# Finding the biaxial strain in the (0001) plane at which BeCdSeS (P3m1) reached a chosen minimum direct gap

This search looked for the biaxial strain in the (0001) plane that gave BeCdSeS (P3m1) a minimum direct gap of 1.39 eV, within 0.03 eV. The minimum direct gap was calculated with HSE06@PBE, using GPAW 26.7.0. The atomic positions and cell shapes came from an earlier relaxation with PBEsol. Because runs were possible at -3.6, -2.4, -1.2 and 0 % only, the search was restricted to this set of settings.

A first run was made at 0 %. It gave 1.97 eV.

Since the first run had been at the end of the available settings and its value was too high, the remaining candidates all lay on one side. Running −2.4 % next gave 1.63 eV.

From a straight line through the two most recent runs, the target lay at about −4.1 %. The next run was made at −3.6 %, the nearest available setting, and gave 1.41 eV.

This met the target of 1.39 eV within the tolerance, so the search was complete.